**Uniaxial stress of SnO2 (rutile) as a function of strain along [100] under uniaxial stress**

The aim is to find the strain along [100] under uniaxial stress for which SnO2 (rutile) has a uniaxial stress of -1.506 GPa, with a tolerance of 0.200 GPa. Each run is a calculation with SevenNet-l3i5 in SevenNet. Results can be looked up for the settings -1.5, -0.75, +0.75 and +1.5 %, but not for any intermediate setting.

At -0.75 %, the first run gives -0.817 GPa. Given that the value is too high and that more stretching needs more tensile stress, the appropriate next setting is -1.5 %. It yields -1.626 GPa.

With this result the target of -1.506 GPa is met, and the search ends. Interpolation between the runs places an exact -1.506 GPa at about -1.389 %.